Calculations with PBE+SOC (VASP 6.6.1) are used to find the strain along [001] under uniaxial stress that brings the volume per atom of HfC (rock salt) to 12.657 Å³, within 0.006 Å³. Calculations are available only at the following settings: 0, +0.5, +1 and +1.5 %.

Starting at 0 %, the calculation returns 12.536 Å³. The result so far is too low. Given that stretching a crystal usually gives it more volume, +0.5 % is chosen next and yields 12.578 Å³. From a straight line through the last two runs, the target lies at about +1.44 %. The run at +1.5 %, the closest available setting, gives 12.661 Å³. As this is within tolerance of the target value, no further runs are needed.